The question addressed here is which of 10 crystals of space group I-4m2 reaches a shear modulus of 30.55 GPa, allowing a deviation of 1.00 GPa. Candidates were calculated singly with MACE-MPA-0 in MACE. Values of the formation energy from earlier calculations are available for all candidates and are shown in the table.

\begin{tabular}{lr}
\hline
candidate & formation energy (eV/atom) \\
\hline
ThGaSi & -0.646 \\
ZrHfO4 & -3.620 \\
NbAl2Ni & -0.302 \\
Si2Ge3Sn & 0.070 \\
Al5As4P & -0.510 \\
AlIn2N3 & -0.401 \\
AlCu2Pt & -0.490 \\
Hg3Te2S & -0.153 \\
SrMnCoAs2 & -0.609 \\
ScTaSi2O8 & -3.095 \\
\hline
\end{tabular}

In earlier results for crystals of space group I-4m2, crystals with a higher formation energy have mostly shown a lower shear modulus. This observation is used to choose among the candidates. Starting with ThGaSi, the result is 59.23 GPa. The next candidate is Si2Ge3Sn, selected for its higher formation energy of 0.070 eV/atom, since the previous value was too high. Its result is 28.15 GPa. The last two results define a straight line. It reaches the target at a formation energy of about 0.015 eV/atom. Among those left, Hg3Te2S is closest, at −0.153 eV/atom, and gives 14.64 GPa. The result for Hg3Te2S does not follow the expected trend and moves away from the target. The formation energy is therefore only a partial guide, and further candidates are considered. To raise the result, a candidate with a lower formation energy is needed. SrMnCoAs2, at −0.609 eV/atom, gives 30.49 GPa. The result falls within the tolerance, so this crystal is the one that was looked for, and the search ends after four runs.